A screen of crystals of space group P3m1 that contain oxygen for a chosen Fermi velocity

The question was which of 9 crystals of space group P3m1 that contain oxygen had a Fermi velocity of 1.927 ×10⁵ m/s, within 0.060 ×10⁵ m/s. We calculated the Fermi velocity one candidate at a time, with PBEsol in VASP. Earlier work had computed the mean nearest-neighbour distance for all candidates. The values follow.

| candidate | mean nearest-neighbour distance (Å) |
|---|---|
| ZnCoSeO | 2.064 |
| ZnCoTeO | 2.098 |
| ZnCoSO | 2.041 |
| CdHgSeO | 2.341 |
| YAgTeO | 2.363 |
| HfTeO | 2.368 |
| IrTeO | 2.340 |
| CdNiO2 | 1.976 |
| Ni2TeO | 2.028 |

For crystals of space group P3m1 that contain oxygen, earlier data linked mean nearest-neighbour distance and Fermi velocity. A larger mean nearest-neighbour distance mostly came with a higher Fermi velocity. That guided which candidate we tried. A first calculation on HfTeO gave a Fermi velocity of 3.288 ×10⁵ m/s. Above the target. A crystal with a smaller mean nearest-neighbour distance was needed. We took ZnCoSO (2.041 Å), which gave 1.432 ×10⁵ m/s. We drew a straight line through the last two results. It reached the target at a mean nearest-neighbour distance of about 2.128 Å. The closest remaining candidate was ZnCoTeO (2.098 Å). It gave 2.938 ×10⁵ m/s. From the last two results, a straight line pointed to a mean nearest-neighbour distance near 2.060 Å. We took ZnCoSeO, whose mean nearest-neighbour distance was 2.064 Å. It gave 2.134 ×10⁵ m/s. The search ended without a match. The results so far and the search rule put the wanted mean nearest-neighbour distance between 2.041 Å and 2.064 Å. No untried candidate lay in that range. The closest result was that of ZnCoSeO, at 2.134 ×10⁵ m/s.